At what strain along [11-20] under uniaxial stress does FeNi3 (R-3m) reach a density of 8.599 g/cm³, to within 0.007 g/cm³? Calculations with MACE-MPA-0 in MACE can settle this. Only the following settings are available for the runs: -2, -1, 0, +1 and +2 %.

The first run, at 0 %, gives 8.617 g/cm³.
The value so far is too high. Since stretching a crystal usually lowers its density, the next setting to try is +1 %, and that gives 8.582 g/cm³.
Between 0 % and +1 % the result passes through 8.599 g/cm³, yet both land outside the tolerance. There is no setting in between to try. Of the two, +1 % comes closer, giving 8.582 g/cm³. Interpolating linearly, the target would be reached at roughly +0.5 %.